Locating the biaxial strain in the (001) plane at which PtSn3P2 (P1) reaches a set density

Using UPET with PET-MAD-S 1.6, we vary the biaxial strain in the (001) plane for PtSn3P2 (P1) until its density comes to 7.433 g/cm³, within 0.009 g/cm³. We can run the calculation at -2.4, -1.6, -0.8 and 0 %, but not at any other setting.

We start at 0 % and obtain 7.367 g/cm³. The current result is too low, and stretching a crystal usually lowers its density. The search accordingly continues with -1.6 % and obtains 7.492 g/cm³. A linear estimate from the last two runs puts the target near -0.84 %. We run at -0.8 %, the closest available setting, and obtain 7.430 g/cm³. That meets the target of 7.433 g/cm³ within the tolerance. The search ends after three runs.